The problem is to find the biaxial strain in the (010) plane at which the mean nearest-neighbour distance of TaNbP2 (Imm2) reaches 2.4874 Å, within 0.0010 Å. Calculations with PBEsol in SIESTA 5.4.2 are used to answer it. The admissible settings for a run are -3, -2, -1 and 0 %. No other values can be treated.

We begin at 0 %, which yields 2.5154 Å. Because stretching a crystal usually moves its atoms apart, a result that is too high tells us on which side of the current setting to look. The next run uses −1 % and yields 2.5051 Å. From a linear estimate based on the last two runs, the target should be reached at about −2.7 %. The run at −3 %, the nearest possible setting, gives 2.4870 Å. This agrees with the target within the tolerance, and the search concludes.